## Finding a crystal with a given mean nearest-neighbour distance among crystals that contain nitrogen

There are 10 crystals that contain nitrogen to choose from. The aim is a mean nearest-neighbour distance of 1.9256 Å, within 0.0100 Å. Candidates are calculated one after the other with PBEsol+D3 in GPAW. Each candidate is listed with its mean atomic mass, which is known beforehand.

| candidate | mean atomic mass (u) |
|---|---|
| B2PN (P-4m2) | 16.7 |
| BN (zinc blende) | 12.4 |
| AlBAsN (R3m) | 31.7 |
| Ga3BN4 (P-43m) | 34.5 |
| ZnGeN2 (R-3m) | 41.5 |
| AlN (zinc blende) | 20.5 |
| GaN (zinc blende) | 41.9 |
| AlGa2N3 (Cm) | 34.7 |
| AlBPN (P-6m2) | 20.7 |
| Al5GaN6 (P3m1) | 24.1 |

For crystals that contain nitrogen, earlier results indicate that the mean atomic mass and the mean nearest-neighbour distance tend to rise together. This informs which candidate to try. The starting candidate is B2PN. The value obtained is 1.7226 Å. The value is too low. A higher mean atomic mass is called for, so Ga3BN4 comes next (34.5 u). The result is 1.7497 Å. The result lies below the target. We therefore turn to a crystal with a higher mean atomic mass: GaN, at 41.9 u. Its value is 1.9662 Å. A linear estimate from the last two results points to a mean atomic mass near 40.5 u. The closest candidate left is ZnGeN2, with 41.5 u. Its value is 2.0673 Å. Against expectation, ZnGeN2 moved away from the target. The mean atomic mass is a useful guide, but not a complete one. We proceed. Since the result was too high, the next candidate needed a lower mean atomic mass. I chose AlGa2N3, with 34.7 u, and got 1.9207 Å. With this result the target is met. The search ends here.